Finding the biaxial strain in the (0001) plane for a target mean nearest-neighbour distance in GaInSbAs (R3m)

The task is to find the biaxial strain in the (0001) plane that gives GaInSbAs (R3m) a mean nearest-neighbour distance of 2.6033 Å. The result may differ from the target by 0.0008 Å. Each run uses PET-OMat-S in UPET 0.3.1. Runs can be carried out at 0, +0.5, +1 and +1.5 % and at no other settings.

The first run is at 0 %. It gives 2.5880 Å. The last value was too low. It is known that stretching a crystal usually moves its atoms apart. We therefore try +1 %. With this setting the result is 2.5981 Å. A linear estimate from the last two runs puts the target near +1.51 %. The closest setting that can be used is +1.5 %. The run there gives 2.6032 Å. That meets the target of 2.6033 Å. No further runs are needed.